**A search of crystals of space group R-3m for a specified mean nearest-neighbour distance**

Using PBE in the unnamed plane-wave code, we compute the mean nearest-neighbour distance of 11 crystals of space group R-3m one by one until a candidate reaches 2.2624 Å within 0.0300 Å.

The following table gives the known mean atomic mass of each candidate.

```
candidate,mean atomic mass (u)
SiGe3Sn2N8,43
MgS2,29
Si2B13,13
Cu3Ir,96
GeSnTe2,112
Mo2SiC,58
Al4CoAg,46
GaTlFe2Co4,78
Co2Cu3,62
Co2Au3,142
Co2Ag3,88
```

We select candidates using earlier results for crystals of space group R-3m, in which a higher mean atomic mass mostly accompanies a larger mean nearest-neighbour distance. Our first calculation, for Cu3Ir, gives 2.5760 Å. The result lies above the target, which points to Co2Cu3 with its lower mean atomic mass of 62 u. It yields 2.5106 Å. Since the result is too high, the next candidate has a lower mean atomic mass. MgS2 (29 u) gives 2.2756 Å. This crystal is therefore the one we look for, and the search ends.